For GaB5P3N3 (P3m1), I searched for the pressure that brings the density to 3.643 g/cm³ ± 0.007 g/cm³. All runs used GFN1-xTB in tblite 0.8.0. I can only run calculations at the following settings: 0, 1.5, 3 and 4.5 GPa.

The first run, at 0 GPa, gave 3.501 g/cm³.

The value so far is too low. Since pressure raises the density, I moved to 1.5 GPa, which gave 3.554 g/cm³.

A straight line through the last two runs reaches the target at about 4.0 GPa. The nearest available setting is 4.5 GPa, which gave 3.642 g/cm³.

At 4.5 GPa I obtained 3.642 g/cm³, which meets the target. In total I needed three runs.